The task is to find the pressure that gives NaAuRe2O8 (I-4) a volume per atom of 12.8 Å³, to within 0.1 Å³. The volume per atom is calculated with PBEsol in the unnamed code. Only the settings 0, 1.5, 3, 4.5 and 6 GPa can be computed.

The first run, at 4.5 GPa, gives 12.6 Å³. At this stage the value is too low. Because pressure lowers the volume per atom, the search moves to 1.5 GPa. The result is 13.2 Å³.

The last two runs define a straight line. It meets the target at roughly 3.5 GPa, so the next run is at 3 GPa. The value is 12.9 Å³. With this result the target is met within the tolerance. In total the search took three runs.